### A target Debye temperature among crystals of space group R-3m

Which of 11 crystals of space group R-3m has a Debye temperature of 130.9 K, within 10.0 K? We calculate the Debye temperature for one candidate at a time, with SevenNet-0 in SevenNet 0.13.0. Earlier work gives us the mean nearest-neighbour distance for all candidates. The table collects them.

```
candidate   mean nearest-neighbour distance (Å)
Ti3Pb2S2                                 2.5926
Y3InN4                                   2.4257
Pd3GePb2                                 2.7433
Ti4CrN5                                  2.1024
BaPbS2                                   3.0962
Cs2Sc2SO3                                2.4717
DyScTe2                                  2.9633
HfSnS4                                   2.6780
InFe2Co4Ge                               2.4325
Ba2IN                                    3.0474
ZnBeS2                                   2.3949
```

Earlier data on crystals of space group R-3m show a trend. Those with a larger mean nearest-neighbour distance mostly have a lower Debye temperature. We let this trend guide the search.

First we calculate Cs2Sc2SO3. We get 190.2 K.

This is too high. So we pick a crystal with a larger mean nearest-neighbour distance: Ti3Pb2S2, with 2.5926 Å. It gives 241.8 K.

The rule of thumb fails for Ti3Pb2S2. Its value moves the wrong way. The mean nearest-neighbour distance explains only part of the trend. The search continues. We need a lower value, so we move to a larger mean nearest-neighbour distance. Pd3GePb2 has 2.7433 Å and gives 135.5 K.

That matches the target of 130.9 K, and we stop here after three runs.